This search covers 15 crystals that contain phosphorus, and the aim is a minimum direct gap of 2.563 eV within 0.060 eV. Candidates are calculated one by one with PBE+D3 in GPAW. Structures used here come from an earlier relaxation with PBEsol. The following table gives the mean atomic mass of each candidate, which is already known.

| candidate | structure | mean atomic mass (u) |
|---|---|---|
| AlP | wurtzite | 29 |
| Al4AsP3 | Cm | 34 |
| Al2AsP | R3m | 40 |
| AlGaInP3 | P3m1 | 51 |
| AlGa2P3 | P6_3mc | 43 |
| Al3PN2 | Cmc2_1 | 23 |
| ZnSnP2 | I-42d | 62 |
| Al2Ga2As3P | Cm | 56 |
| Ga2In2AsP3 | Pm | 67 |
| Ga3As2P | Imm2 | 65 |
| CaCd2P2 | P-3m1 | 65 |
| Cu4PbP10 | R3m | 51 |
| Al2Ga2AsP3 | Pm | 45 |
| Al3AsP2 | P3m1 | 36 |
| Al4Ga4AsP7 | P3m1 | 42 |

Earlier results for crystals that contain phosphorus show that those with a higher mean atomic mass mostly have a smaller minimum direct gap, and this guides the choice.

The search opens with AlGaInP3, which gives 1.182 eV. Too low. Next comes Al3PN2, whose mean atomic mass is lower, at 23 u, and its result is 2.564 eV. This crystal is the one the search was looking for, found after two runs.